The target is a density of 4.25 g/cm³ ± 0.01 g/cm³ for GaBAsN (P-6m2). The biaxial strain in the (0001) plane is varied, and each setting is evaluated with rev-vdW-DF2 in VASP 6.6.1. Calculations are available only at -1, -0.5, 0, +0.5 and +1 %.

An initial calculation at 0 % resulted in 4.33 g/cm³.
It is known that stretching a crystal usually lowers its density. Because the current value is too high, +0.5 % was chosen next, and it yielded 4.29 g/cm³.
A linear estimate from the last two results places the target near +1.00 %. The closest available setting is +1 %, which gave 4.25 g/cm³.
With this result inside the tolerance, the search was concluded after three runs.

All runs described above are listed in the following table in the order in which they were carried out.

```
strain (%)  density (g/cm³)
0                      4.33
0.5                    4.29
1                      4.25
```